We want the pressure at which the mean nearest-neighbour distance of SiGe2Pb (P3m1) comes to 2.460 Å, give or take 0.004 Å. Calculations with PBE in GPAW 26.7.0 should tell us. The choice is restricted to the settings we can actually run, which are 0, 1.5, 3, 4.5 and 6 GPa.

First up is 0 GPa, giving 2.521 Å. So far the result is too high. We know that pressure usually brings the atoms closer together, so that points to 1.5 GPa as the next setting. It gives 2.499 Å.

From the last two runs, a linear estimate lands at about 4.2 GPa. The closest setting we can use is 4.5 GPa. Result: 2.463 Å. The search ends here after three runs: 4.5 GPa gives 2.463 Å, within tolerance of the target of 2.460 Å.